To find out which biaxial strain in the (0001) plane brought the in-plane stress of Li3N (P6/mmm) to 0.66 GPa (within 0.20 GPa), I did a series of calculations in Quantum ESPRESSO with PBEsol. The set of settings open to calculation was -1, -0.5, +0.5 and +1 %, and nothing else.

At +1 %, the first result was 1.52 GPa. With the result too high, I used the fact that more stretching needs more tensile stress to pick the side of the next step. -0.5 % gave -0.80 GPa. From a linear estimate based on the last two runs, the target lay at about +0.44 %. I used +0.5 %, the nearest setting available, and got 0.79 GPa. That matched the target of 0.66 GPa within the tolerance, so I stopped.